Using CP2K with LDA, the workflow calculates the minimum direct gap of 11 crystals of two elements one by one until it finds a value of 0.7 eV, within 0.1 eV.

The table below lists the mean nearest-neighbour distance of each candidate, as known from earlier calculations.

```json
[
  {"candidate": "Si9C (I-4)", "mean nearest-neighbour distance (Å)": 2.113},
  {"candidate": "ZrSe2 (P4_2/nmc)", "mean nearest-neighbour distance (Å)": 2.657},
  {"candidate": "MgF2 (rutile)", "mean nearest-neighbour distance (Å)": 1.965},
  {"candidate": "SiC3 (P-4m2)", "mean nearest-neighbour distance (Å)": 1.673},
  {"candidate": "Al2S3 (P-3m1)", "mean nearest-neighbour distance (Å)": 2.340},
  {"candidate": "AlAs (Pa-3)", "mean nearest-neighbour distance (Å)": 2.402},
  {"candidate": "InSe (P6_3mc)", "mean nearest-neighbour distance (Å)": 2.629},
  {"candidate": "In2Se3 (Pnma)", "mean nearest-neighbour distance (Å)": 2.584},
  {"candidate": "Sb2Te3 (Pnma)", "mean nearest-neighbour distance (Å)": 2.892},
  {"candidate": "Si5Ge (Cmc2_1)", "mean nearest-neighbour distance (Å)": 2.332},
  {"candidate": "SnO2 (P4_2/mnm)", "mean nearest-neighbour distance (Å)": 2.038}
]
```

Among crystals of two elements, earlier results show that those with a larger mean nearest-neighbour distance mostly have a smaller minimum direct gap. This guides the choice of the next candidate.

Beginning with SiC3, the workflow obtains a minimum direct gap of 1.9 eV.

Since the result lies above the target, a crystal with a larger mean nearest-neighbour distance is taken next: MgF2, at 1.965 Å, which gives 6.7 eV.

Contrary to the rule of thumb, MgF2 lands further from the target, so the mean nearest-neighbour distance cannot be the only factor. The search goes on. With the last result too high, Sb2Te3 is chosen next for its larger mean nearest-neighbour distance of 2.892 Å. Its calculation gives 0.4 eV.

This is too low, so the next candidate should have a smaller mean nearest-neighbour distance. The choice is ZrSe2, whose mean nearest-neighbour distance is 2.657 Å, and it gives 0.3 eV.

The result for ZrSe2 moved away from the target, against the rule of thumb, which shows that mean nearest-neighbour distance is not all that matters. The search continues. With the last result too low, In2Se3 is chosen next for its smaller mean nearest-neighbour distance of 2.584 Å. Its calculation gives 0.7 eV.

This crystal satisfies the target within the tolerance, which ends the search after five runs.